Matching a wanted transverse speed of sound within crystals that contain aluminium

The target is a transverse speed of sound of 3.68 km/s, within 0.07 km/s. The candidates are 10 crystals that contain aluminium. Each is calculated in turn with PBEsol in the unnamed plane-wave code.

Earlier calculations give the volume per atom of each candidate. The table lists these values.

| candidate | structure | volume per atom (Å³) |
|---|---|---|
| Al4RuOs | P2_1/c | 13.868 |
| Al3NiPt | P3m1 | 14.739 |
| Al2Co | CdI2 type | 13.313 |
| Mg2AlIn | P2/m | 21.121 |
| Al3AuRu2 | P4/mmm | 13.928 |
| TiAl2Rh | P3m1 | 15.175 |
| TaAl2Ru | I4/mmm | 15.051 |
| AlAgSiTe3Se | P1 | 28.157 |
| ScAl2InO6 | R3 | 9.978 |
| AlI | NiAs type | 31.863 |

Earlier results for crystals that contain aluminium show a pattern. Those with a larger volume per atom mostly have a lower transverse speed of sound. This guides the choice.

1. The search begins with ScAl2InO6. It gives 4.43 km/s.
2. Too high. The next candidate needs a larger volume per atom. We take TaAl2Ru, at 15.051 Å³. The result is 2.39 km/s.
3. The last two results define a straight line. It reaches the target at a volume per atom of roughly 11.843 Å³. The nearest candidate left is Al2Co, at 13.313 Å³, which gives 3.66 km/s.

This crystal meets the target of 3.68 km/s. The search stops here.